# Finding the thickness of a film with (001) faces at which PbF2 (P2_12_12_1) reaches a target minimum direct gap

Using VASP at the PBEsol level, I search for the thickness of a film with (001) faces that brings the minimum direct gap of PbF2 (P2_12_12_1) to 4.32 eV, with a tolerance of 0.05 eV. Only the settings 4, 8, 12.1 and 16.1 Å could be computed, so the answer has to be chosen from among them.

At 4 Å, the first calculation yields 5.26 eV. My first result, obtained at one limit of the settings, exceeded the target. With only one direction left to explore, I ran 12.1 Å next and obtained 4.33 eV. The result agrees with 4.32 eV within the tolerance, which concluded the search. In total I made two runs.